The question is which of 12 crystals of space group R3m has a density of 5.449 g/cm³, within 0.300 g/cm³. I calculate the density with PBE in Quantum ESPRESSO, one candidate at a time.

For each candidate I already have the mean atomic mass:

| candidate | mean atomic mass (u) |
|---|---|
| CsClO3 | 43.27 |
| VInC2 | 47.45 |
| ZrHf3CN3 | 85.09 |
| ScTaPd2Pb2 | 142.19 |
| Li2IBr | 55.17 |
| ZrWMoC2 | 79.01 |
| Al2Cu2Ag | 57.79 |
| AlAuN2 | 62.99 |
| Pb5Te3Se2 | 157.67 |
| Zn5Te2Se2S | 77.21 |
| CoNiSi2Bi2 | 98.63 |
| SrHfCO | 73.53 |

For crystals of space group R3m, earlier results link a higher mean atomic mass to a higher density in most cases. That guided which candidate I took. The first calculation, for ZrHf3CN3, gives a density of 11.694 g/cm³. The value lies above the target, which points to a lower mean atomic mass. The next candidate is VInC2, with 47.45 u, and it yields 5.607 g/cm³. This is the crystal I was looking for, so the search ends here.